# A crystal with the wanted effective hole mass among crystals of space group P3m1 that contain selenium

The target was an effective hole mass of 0.242 mₑ, within 0.020 mₑ. The candidates were 11 crystals of space group P3m1 that contain selenium. I calculated one at a time, with PBE in GPAW.

Below is what earlier calculations give for the band gap of each candidate.

```
candidate,band gap (eV)
Mg3CdSe2S2,2.058
Zn2CdSe3,0.711
ZnCd2Te2Se,0.404
Ca3Se2S,2.056
Mg8TeSe3S4,1.307
Zn4Te2SeS,0.369
Li3LaSeC,1.645
Be3CdSe2S2,2.254
Mg2Zn2TeSe3,0.705
Mg2Zn4SeS5,1.774
Mg6TeSe2S3,1.405
```

I chose by band gap. In earlier results for crystals of space group P3m1 that contain selenium, crystals with a larger band gap mostly have a larger effective hole mass. The first run was for Mg6TeSe2S3. It gave an effective hole mass of 0.488 mₑ. The result was above the target. So I went to a smaller band gap and chose Zn2CdSe3 (0.711 eV). That gave 0.214 mₑ. The result was below the target. So I went to a larger band gap and chose Mg8TeSe3S4 (1.307 eV). That gave 0.475 mₑ. I stopped the search after three runs. We were aiming at 0.242 mₑ, and the crystal did not turn up. From the results and the search rule, its band gap should be between 0.711 eV and 1.307 eV. There is no untried candidate in that range. The nearest result was for Zn2CdSe3, at 0.214 mₑ.